Adjusting pressure to reach a chosen mean nearest-neighbour distance in Na2La2SbCl5 (I4/mmm)

Question: at which pressure does the mean nearest-neighbour distance of Na2La2SbCl5 (I4/mmm) reach 2.838 Å, within 0.002 Å? Calculations with vdW-DF-C09 in SIESTA are used to find out. We can set up runs at 0, 0.5, 1 and 2 GPa and at no other setting.

First run at 0 GPa: 2.871 Å. Pressure usually brings the atoms closer together. With the value too high, that points to 0.5 GPa as the next setting. Result: 2.861 Å. The last two runs, joined by a straight line, put the target near 1.65 GPa. Next is 2 GPa, the nearest available, with 2.837 Å. Close enough to 2.838 Å. Stopped after three runs.